The goal is to find the pressure at which the lattice parameter c for CaNiO2 (P4/mmm) comes to 3.18 Å, within 0.01 Å. I ran PBEsol calculations in VASP at several settings. Runs are limited to 0, 4, 8 and 12 GPa, and no other settings are available.

First run: 12 GPa, giving 3.04 Å. The value so far is too low. Since pressure usually shortens the lattice parameters, the next setting to try is 4 GPa, which gave 3.13 Å. Drawing a straight line through the last two results puts the target at roughly -0.4 GPa. The closest available setting, 0 GPa, gives 3.18 Å. This one is inside the tolerance, which ends the search.